This search looks for the strain along [11-20] under uniaxial stress at which Ga2AsP (R3m) reaches a band gap of 0.51 eV, within 0.01 eV. I ran the calculations with WC in FLEUR MaX-R8.1. I took the structures from an earlier relaxation at the PBE level. In this setup, runs are possible only at 0, +0.5, +1 and +1.5 %.

I began with a run at 0 %, which gave 0.62 eV. Because the first result was too high at the extreme setting, only one side of the range is left to search. I took +1 % next and obtained 0.55 eV.

The linear estimate from the two latest runs is +1.57 %. Taking the nearest setting, +1.5 %, I obtained 0.51 eV. The result lies within the tolerance of the target, so no further runs are needed.